The question here is the biaxial strain in the (001) plane at which the mean nearest-neighbour distance of Ti4Nb2C3N3 (Pm) comes to 2.156 Å, within 0.002 Å. It is answered by calculations with r2SCAN in VASP 6.6.1. Calculations can be done at -0.8, 0, +0.8 and +1.6 % and at no other setting.

The search begins at 0 %, with a result of 2.145 Å. It is known that stretching a crystal usually moves its atoms apart. With the current value too low, the search continues at +0.8 %, which yields 2.153 Å. The direction was right, but the step was too short. A run further on, at +1.6 %, gives 2.161 Å. The neighbouring settings +0.8 % and +1.6 % give results on either side of 2.156 Å, but neither lies within the tolerance. The closer of the two is +0.8 %, with 2.153 Å. A straight line between the two results reaches 2.156 Å at about +1.10 %.

All runs described in this section are collected in the following table in the order they were carried out.

| strain (%) | mean nearest-neighbour distance (Å) |
|---|---|
| 0 | 2.145 |
| 0.8 | 2.153 |
| 1.6 | 2.161 |